## Dependence of the strain normal to the plane of WSe2 (P6_3/mmc) on the biaxial strain in the (0001) plane

For WSe2 (P6_3/mmc), the biaxial strain in the (0001) plane is varied until the calculated strain normal to the plane equals 0.25 % within 0.05 %. All runs use LDA in the unnamed plane-wave code. Calculations are available only at the settings -1, -0.5, +0.5 and +1 %.

A first calculation at +0.5 % gives a value of -0.24 %. At this stage the value was too low. It is known that a crystal that is stretched in a plane usually gets thinner across it. The search therefore turned to -1 %, and the result was 0.48 %. From the last two runs, a linear estimate puts the target at roughly -0.52 %. At -0.5 %, the nearest setting available, the result is 0.24 %. Since this value is within the tolerance of the target value, no further runs are needed.